Out of 11 crystals of four elements, which one comes to a maximum zone-centre phonon frequency without LO shift of 743.55 cm⁻¹, within 20.00 cm⁻¹? We check the candidates one after another with PBE in VASP 6.6.1. Previous calculations provide a starting point: the volume per atom of each candidate, shown here.

<table>
<tr><th>candidate</th><th>volume per atom (Å³)</th></tr>
<tr><td>LaCuSeO (P4/nmm)</td><td>18.37</td></tr>
<tr><td>LiInTl2F6 (Fm-3m)</td><td>15.68</td></tr>
<tr><td>SrAgOF (P4/nmm)</td><td>16.03</td></tr>
<tr><td>AlNiWMo (F-43m)</td><td>14.44</td></tr>
<tr><td>Na5CoSO2 (P4/mmm)</td><td>19.12</td></tr>
<tr><td>Ba2ScNbO6 (Fm-3m)</td><td>14.24</td></tr>
<tr><td>Al4SbAs2P (Pm)</td><td>24.34</td></tr>
<tr><td>TaNbAg2O6 (R-3)</td><td>12.42</td></tr>
<tr><td>Ba2CaMoO6 (Fm-3m)</td><td>15.11</td></tr>
<tr><td>BaCaSO (R3m)</td><td>22.88</td></tr>
<tr><td>Li2NbAsO6 (R-3)</td><td>9.87</td></tr>
</table>

Among crystals of four elements, a larger volume per atom has mostly gone together with a lower maximum zone-centre phonon frequency without LO shift in earlier results. That helps decide which candidate to try.

The search begins with Li2NbAsO6, giving 820.21 cm⁻¹. The result is above the target, so we turn to a crystal with a larger volume per atom, namely TaNbAg2O6 (12.42 Å³), which gives 863.20 cm⁻¹. So TaNbAg2O6 went the wrong way. The rule of thumb does not always hold, and the volume per atom is only part of the picture. With the result too high, the search turns to a larger volume per atom. AlNiWMo, with 14.44 Å³, gives 293.07 cm⁻¹. Drawing a straight line through the last two points suggests a volume per atom of roughly 12.84 Å³. The nearest remaining candidate is Ba2ScNbO6 (14.24 Å³), which gives 763.44 cm⁻¹. This is the crystal we were looking for.